The target is a volume per atom of 22.5 Å³ for TiSnS4 (I-4m2), with a tolerance of 0.1 Å³. The setting varied is pressure. Each run is a PBE calculation in GPAW. Runs are available only at 0, 1.5, 3 and 4.5 GPa.

The first run, at 3 GPa, gives 23.2 Å³. The value so far is too high. It is known that pressure lowers the volume per atom. The next setting is therefore 4.5 GPa. It gives 22.5 Å³. This is within the tolerance of the target. The search ends.